Candidates: 14 crystals that contain titanium. Target elastic constant C33 48 GPa ± 10 GPa. One calculation per candidate, PET-OMat-S+D3(BJ), UPET. Earlier calculations give the following volume per atom for the candidates.

| candidate | structure | volume per atom (Å³) |
|---|---|---|
| TiPbCl6 | R3 | 27.64 |
| Ti2InNi2P | R3m | 15.13 |
| ZrTiCo2As2 | P-4m2 | 15.11 |
| TiPbI3Cl3 | P3 | 34.46 |
| ZrTiCo2Sb2 | P-4m2 | 17.36 |
| TiPBr | P3m1 | 20.80 |
| TiSi5N8 | I-4 | 10.08 |
| Ti3Si3N8 | R-3m | 9.59 |
| Ti3Si3N8 | P-6 | 12.09 |
| Ti2AlNi2P | R3m | 14.13 |
| TiSn2Se3S3 | P3m1 | 22.75 |
| ZrTiCo2P2 | P-4m2 | 13.97 |
| TiSn3SeS7 | P3m1 | 22.08 |
| TiSn2S6 | P-3m1 | 21.35 |

The choice of candidates relies on earlier results for crystals that contain titanium, in which a larger volume per atom has mostly come with a lower elastic constant C33.

Start with ZrTiCo2P2: 335 GPa. Above target, so larger volume per atom next: TiPbCl6, volume per atom 27.64 Å³, gives 20 GPa. To bring the result up, TiSn2Se3S3 is calculated next, with a smaller volume per atom of 22.75 Å³. It gives 43 GPa. That meets the target of 48 GPa, so this crystal is the one looked for. Stopped after three runs.